### Strain along [11-20] under uniaxial stress needed to reach a target volume per atom in Si8GeC (R3m)

The task is to find the strain along [11-20] under uniaxial stress at which Si8GeC (R3m) has a volume per atom of 18.60 Å³, to within 0.02 Å³. The calculations use SevenNet-l3i5 in SevenNet 0.13.0. The runs were limited to -4.5, -3, -1.5 and 0 %, and any answer has to be chosen from among these settings.

A first calculation at 0 % yields 18.74 Å³.

The value so far is too high. Since stretching a crystal usually gives it more volume, the next setting to try is −1.5 %, which gives 18.61 Å³. This is within the tolerance, so the search ends here.